# Determining the biaxial strain in the (001) plane needed for a given strain normal to the plane of WMo3Si8 (C2/m)

This section shows how the biaxial strain in the (001) plane needed for a strain normal to the plane of 0.764 % in WMo3Si8 (C2/m) can be found by calculation. We accept a deviation of 0.070 % and use r2SCAN in VASP 6.6.1. The calculations can be carried out only at the following settings: -1.6, -0.8, +0.8 and +1.6 %.

We begin at -0.8 % and obtain 0.356 %. Our result is too low, and we use what is known to decide the next step. As a crystal that is stretched in a plane usually gets thinner across it, the appropriate setting is -1.6 %. With it we obtain 0.729 %. Since this value is close enough to the target of 0.764 %, the search is complete. It took two runs.